### The formation energy of crystals of space group I-4m2 and a search for a target value

There are 13 crystals of space group I-4m2 to choose from. The aim is a formation energy of −0.588 eV/atom, within 0.070 eV/atom. Candidates are calculated one after the other with PBEsol in VASP 6.6.1. The following table lists the volume per atom of the candidates. Each value is taken from earlier calculations.

```
candidate   volume per atom (Å³)
Al4GaAs3P2                 21.84
Ge3Pb5C2                   25.85
AlGa4Sb5                   28.74
YAlIn2N4                   12.14
SrCuAuGe2                  19.52
In3BiP2                    29.09
InNiAu2                    16.08
KLiCdTe2                   30.19
ZrVRuSi2                   15.12
HfCdAs2O8                  12.17
SiGe9                      22.46
TiWO4                      10.84
TiNbCN                     10.24
```

For crystals of space group I-4m2, earlier results link volume per atom and formation energy. When the volume per atom is larger, the formation energy is mostly higher as well. This guides the search. The first crystal tried is In3BiP2. The result is −0.050 eV/atom. This result is too high. A crystal with a smaller volume per atom is tried next. That is Ge3Pb5C2, with a volume per atom of 25.85 Å³. It gives 0.869 eV/atom. The value for Ge3Pb5C2 went away from the target. This contradicts the rule of thumb. The volume per atom is only part of the picture. The search goes on from here. Since the result is too high, the next candidate has a smaller volume per atom. It is HfCdAs2O8, whose volume per atom is 12.17 Å³. The calculation gives −1.860 eV/atom. Drawing a straight line through the two latest results gives a volume per atom of about 18.55 Å³. The nearest candidate left is SrCuAuGe2, with a volume per atom of 19.52 Å³. Its result is −0.460 eV/atom. The result is too high. The search moves to a smaller volume per atom. The next candidate is InNiAu2, at 16.08 Å³. It yields −0.090 eV/atom. InNiAu2 did not bring the value closer to the target. The rule of thumb fails in this case. So the volume per atom does not settle everything. We go on with the search. Since the result is too high, the next candidate has a smaller volume per atom. It is ZrVRuSi2, whose volume per atom is 15.12 Å³. The calculation gives −0.644 eV/atom. The search is complete. ZrVRuSi2 reaches −0.644 eV/atom, within the tolerance.